## Biaxial strain in the (100) plane needed for BaTiO3 (P4mm) to reach a target band gap

The task was to find the biaxial strain in the (100) plane at which the band gap of BaTiO3 (P4mm) reached 3.42 eV, within 0.01 eV. This was determined with G0W0@LDA calculations in ABINIT 10.8.3. The geometries used were taken from prior relaxations with PBEsol. The available runs covered -3, -1.5, 0, +1.5 and +3 %, and nothing in between or beyond.

The search started at 0 %, which gave 3.40 eV. This was too low. With only one run, the direction was not yet known, so a second run was made at +3 %. It gave 3.45 eV. A linear estimate from the last two results put the target at about +1.2 %. The run was made at +1.5 %, the closest setting, and gave 3.42 eV. That value lay within the tolerance, and the search was closed.